Using GPAW with PBEsol, we search for the thickness of a film with (100) faces that brings the electron affinity of SiO2 (rutile) to 3.78 eV within 0.01 eV. The crystal structures were relaxed beforehand with r2SCAN. Runs can be carried out only at 6.3, 8.4, 10.5 and 12.6 Å, with no intermediate settings.

A first calculation at 10.5 Å returns 3.73 eV.

Too low, but a single point leaves the direction open, so a second run follows at 6.3 Å. It yields 3.87 eV.

As the target falls between the values at 6.3 Å and 10.5 Å, we try 8.4 Å, which gives 3.78 eV.

The result is close enough to the target of 3.78 eV, so no further runs are needed.